At which biaxial strain in the (001) plane does the volume per atom of LaNiHgSi (Cmmm) reach 20.699 Å³, within 0.040 Å³? This is determined here through PET-OMat-S calculations in UPET. Results can be obtained at -1, 0, +1 and +2 %. Intermediate or additional settings are not available.

The search begins at +2 %, which gives 21.128 Å³.

At this stage the result is too high. It is known that stretching a crystal usually gives it more volume. The search therefore moves to 0 %, where the value is 20.801 Å³.

On a linear estimate from the last two runs, about -0.6 % is required. The run at -1 %, closest to this, gives 20.618 Å³.

The results for the adjacent settings -1 % and 0 % enclose the target of 20.699 Å³, yet both lie outside the tolerance. The search thus ends without a match. The better of the two is -1 %, at 20.618 Å³. Linear interpolation between the results indicates a crossing at about -0.6 %.

The runs described above are collected in the table that follows, ordered as they were performed.

```
strain (%)  volume per atom (Å³)
2                         21.128
0                         20.801
-1                        20.618
```